Search among 8 crystals of space group Fm-3m that contain bromine for a minimum direct gap of 1.0 eV, within 0.1 eV. Each candidate is calculated separately with LDA, using GPAW. The crystal structures had been relaxed with r2SCAN beforehand.

For each candidate, the mean atomic mass is already available:

```
candidate   mean atomic mass (u)
Cs2SnBr6                      96
Cs2TeBr6                      97
Cs3BiBr6                     109
Cs2AgBiBr6                   106
Cs3InBr6                      99
Rb2SnBr6                      85
Cs3ScBr6                      92
Cs2SeBr6                      92
```

The choice is guided by earlier results for crystals of space group Fm-3m that contain bromine: in these, a higher mean atomic mass mostly comes with a larger minimum direct gap.

First candidate: Cs2SeBr6, with 2.0 eV. The value is above the target. The next candidate, Rb2SnBr6, has a lower mean atomic mass of 85 u and yields 1.1 eV. This is the crystal that was looked for. The search took two runs.